The question is at which strain along [001] under uniaxial stress the volume per atom of Sc2AlN3 (I4/mmm) reaches 10.834 Å³, within 0.010 Å³. I answered it with revPBE calculations in VASP. Only the following settings are available for the runs: 0, +1.5, +3 and +4.5 %.

The first run, at +1.5 %, gives 10.913 Å³.

At this point the result is too high. The physics helps here: stretching a crystal usually gives it more volume. So 0 % is the sensible next step, and it returns 10.836 Å³.

The result is within the tolerance around the target, which ends the search after two runs.